The search covers 10 crystals that contain arsenic and seeks a band gap of 7.31 eV, within 0.10 eV, using Hartree-Fock in VASP 6.6.1 for one candidate after another. The crystal structures come from an earlier relaxation with a different method, r2SCAN.

For every candidate, the mean atomic mass is already known and appears in the table.

| candidate | mean atomic mass (u) |
|---|---|
| Al5AsP4 (Imm2) | 33.37 |
| In3AsP2 (I-4m2) | 80.22 |
| In5AsP4 (Imm2) | 77.29 |
| LuScAs2O8 (I-4m2) | 41.48 |
| CdGeAs2 (I-42d) | 83.72 |
| Ga5AsP4 (Imm2) | 54.74 |
| CuAsN2 (I-42d) | 41.62 |
| Cd2GeSnAs4 (I-4) | 89.48 |
| Al3AsP2 (I-4m2) | 36.30 |
| Ga3AsP2 (I-4m2) | 57.67 |

In earlier results for crystals that contain arsenic, the band gap is mostly smaller when the mean atomic mass is higher. The candidates are chosen with this in mind.

1. Starting with CuAsN2, the search obtains 10.02 eV.
2. Since the value lies above the target, the search picks Ga3AsP2, whose mean atomic mass of 57.67 u is higher. It gives 7.33 eV.

The crystal therefore fits the target, which ends the search.